The aim is to determine at which biaxial strain in the (11-20) plane the density of Ge (P6_3/mmc) reaches 5.13 g/cm³, within 0.02 g/cm³. This is addressed with calculations at the rSCAN level in GPAW. Calculations are available only at 0, +1.5, +3 and +4.5 %.

A first calculation at +3 % yields 5.02 g/cm³.

Stretching a crystal usually lowers its density, as is known. As the value so far is too low, the search continues with 0 %, which produces 5.27 g/cm³.

On a linear estimate from the last two points, the target would be met at about +1.7 %. A run at +1.5 %, the nearest setting available, gives 5.14 g/cm³.

This is within the tolerance of the target, and the search ends here.